Selecting from crystals that contain tellurium a crystal with a chosen density

Here the search runs over 13 crystals that contain tellurium. The aim is a density of 9.5 g/cm³, within 0.2 g/cm³, and each candidate is calculated separately with rev-vdW-DF2 in VASP.

Before any calculation, we have the mean atomic mass of each candidate, as listed below.

```
candidate,structure,mean atomic mass (u)
Re2TeSe3,P3m1,122.8
HfPdTe4,P2/m,132.6
HfTeS,C2/m,112.7
TiTe2,P6_3mc,101.0
Ga2TeSe2,R-3m,85.0
Ge4SnTe2S3,R3m,76.1
PtTe2,CdI2 type,150.1
Ti2TeSeS2,P3m1,61.1
ScInGe2Sb2Te8,R3m,112.1
Re4Te2Se3S3,P3m1,111.1
ReTe2,P6_3/mmc,147.1
PtWTe2S2,P3m1,116.4
GaBiSb2Te6,R3m,128.8
```

Within crystals that contain tellurium, earlier results show a higher mean atomic mass mostly paired with a higher density, and this is what guides the choice here. We begin with GaBiSb2Te6 and obtain 6.8 g/cm³. Since the value is too low, the next candidate is PtTe2, with a higher mean atomic mass of 150.1 u. Its result is 9.9 g/cm³. The two latest results, taken on a straight line, point to a mean atomic mass of roughly 147.4 u. We choose ReTe2, whose mean atomic mass of 147.1 u is the nearest remaining, and obtain 9.4 g/cm³. With this, the crystal that matches the target of 9.5 g/cm³ has been found.